# Finding a target density for AlBPN (P3m1) by varying the biaxial strain in the (0001) plane

Here we search for the biaxial strain in the (0001) plane that gives AlBPN (P3m1) a density of 3.160 g/cm³, with a tolerance of 0.008 g/cm³, by running PBEsol calculations in VASP 6.6.1. Runs are available at -3, -2, -1 and 0 % and at no other settings.

We start at 0 % and get 3.006 g/cm³.

The result is too low, and stretching a crystal usually lowers its density. Following that, we choose −1 % for the next run and obtain 3.057 g/cm³.

A linear estimate from the last two runs points to about −3.0 %. The nearest setting available is −3 %, and there the result is 3.165 g/cm³.

This is within the tolerance of the target, so the search ends here after three runs.